The question was which of 10 crystals that contain calcium had a shear modulus of 17.73 GPa, within 0.80 GPa. We calculated the shear modulus one candidate at a time, with SevenNet-l3i5 in SevenNet.

Earlier calculations gave the formation energy of each candidate. The table lists them.

```
candidate            structure  formation energy (eV/atom)
SrCaMg4Bi4                P2/m                      -0.538
SrCaCu2S4               P4/mmm                      -1.030
CaCuH3        cubic perovskite                      -0.310
Ca4Zr4S7O5                  P1                      -2.270
SrCaZr2O6                 Pmm2                      -3.165
CaMg4PbS6O24               P-3                      -1.914
Na3CaYSe4                P-43m                      -1.280
Ca2MgPdPt                 Imm2                      -0.781
CaMnTe2                   C2/m                      -0.819
BaCa2F6                  P-3m1                      -3.911
```

For crystals that contain calcium, earlier data linked formation energy and shear modulus. A higher formation energy mostly came with a lower shear modulus. That guided which candidate we tried.

SrCaMg4Bi4 was calculated first. The shear modulus was 12.38 GPa.

The result was below the target. We chose SrCaCu2S4, whose formation energy was lower at -1.030 eV/atom. It gave 22.40 GPa.

From the last two results, a straight line pointed to a formation energy near -0.801 eV/atom. We took CaMnTe2, whose formation energy was -0.819 eV/atom. It gave 17.60 GPa.

That was within the tolerance, so this crystal was the one sought. No more crystals were tried.